Finding the biaxial strain in the (0001) plane at which the mean nearest-neighbour distance of CrMoN2 (P6_3/mmc) is 2.051 Å, within 0.002 Å, took several PBEsol calculations in VASP 6.6.1, which I describe below. Bear in mind that the calculations can be set up at 0, +1.2, +2.4 and +3.6 % and at no other settings.

To begin with I tried +3.6 %, which gave 2.083 Å.

The value so far was too high, and since stretching a crystal usually moves its atoms apart, the next setting had to lie on the side that corrects this. I chose +2.4 %, which gave 2.072 Å.

A straight line through the last two runs reaches the target at about +0.1 %, and the nearest setting available is 0 %, which gave 2.050 Å.

Since this lies within the tolerance, the search was complete after three runs.

Below is the full list of those runs, kept in the order in which they were made.

```
strain (%)  mean nearest-neighbour distance (Å)
3.6                                       2.083
2.4                                       2.072
0                                         2.050
```